**Finding the thickness of a film with (110) faces that gives AlCu (P4/mmm) the wanted density of states near the Fermi level**

The question here is at which thickness of a film with (110) faces the density of states near the Fermi level of AlCu (P4/mmm) reaches 0.383 states/eV per atom, within 0.004 states/eV per atom. Calculations with PBEsol in GPAW 26.7.0 are used to answer it. Runs are possible at 3.9, 7.9, 11.8 and 15.8 Å and at no other setting.

The search begins at 15.8 Å. The result is 0.301 states/eV per atom. The starting setting sat at the edge of what is available, and the value it produced is too low. That leaves only settings on one side. Running 11.8 Å next gives 0.343 states/eV per atom. The value approached the target without reaching it, so the next run moves on to 7.9 Å. It gives 0.350 states/eV per atom. The direction was right, but the step was not large enough. A run further on, at 3.9 Å, gives 0.385 states/eV per atom. This is within the tolerance, so the search ends here after four runs.